**Reaching a target density in Li2CN2 (I4/mmm) by adjusting the share of N replaced by P**

The target is a density of 1.307 g/cm³ for Li2CN2 (I4/mmm), with a tolerance of 0.006 g/cm³. Runs with PBEsol in VASP are made at different values of the share of N replaced by P until it is met. Calculations are available only at 0, 25, 50, 75 and 100 %.

At 100 %, the first calculation gives 1.240 g/cm³.

The first run used an extreme setting, and its value was too low. Only settings on one side therefore remain. The next run uses 50 %. It gives 1.319 g/cm³.

With the target between the values at 50 % and 100 %, the search moves to 75 %. This run gives 1.305 g/cm³.

This meets the target of 1.307 g/cm³ within the tolerance. Three runs were needed in total.

All runs discussed so far are collected in the following table, in the order of their execution.

```
share replaced (%)  density (g/cm³)
100                           1.240
50                            1.319
75                            1.305
```